Candidate search by volume per atom across crystals that contain strontium

Question: which of 13 crystals that contain strontium has a volume per atom of 28.7 Å³, within 0.7 Å³? The volume per atom is calculated for one candidate at a time with MACE-MPA-0+D3(BJ) in MACE 0.3.16.

Already available for all candidates is the mean atomic mass, shown below.

```json
[
  {"candidate": "SrCaO2 (P-3m1)", "mean atomic mass (u)": 40},
  {"candidate": "SrMgFeH6 (F-43m)", "mean atomic mass (u)": 19},
  {"candidate": "Sr4ZrHfSn2O12 (I4/m)", "mean atomic mass (u)": 52},
  {"candidate": "SrTe (rock salt)", "mean atomic mass (u)": 108},
  {"candidate": "SrLi2TaNbO7 (I4mm)", "mean atomic mass (u)": 41},
  {"candidate": "SrHfO3 (P4/mbm)", "mean atomic mass (u)": 63},
  {"candidate": "Sr2SeS (P4/mmm)", "mean atomic mass (u)": 72},
  {"candidate": "Ba3SrO8 (Immm)", "mean atomic mass (u)": 52},
  {"candidate": "BaSrZrPbO6 (F-43m)", "mean atomic mass (u)": 62},
  {"candidate": "Sr2BiAsO6 (I4/m)", "mean atomic mass (u)": 56},
  {"candidate": "SrMnSO6 (P312)", "mean atomic mass (u)": 30},
  {"candidate": "SrZr3O6 (R32)", "mean atomic mass (u)": 46},
  {"candidate": "Sr2SnPbO6 (Fm-3m)", "mean atomic mass (u)": 60}
]
```

Earlier results for crystals that contain strontium show that those with a higher mean atomic mass mostly have a larger volume per atom. This guides the choice of candidates.

A first calculation for Sr2BiAsO6 returns 13.8 Å³.

With the result too low, the search moves to SrTe, whose mean atomic mass is 108 u, a higher value. It yields 36.3 Å³.

Too high. Moving to a lower mean atomic mass, the next candidate is Sr2SeS (72 u), which gives 28.5 Å³.

Since this crystal fits, the search stops after three runs.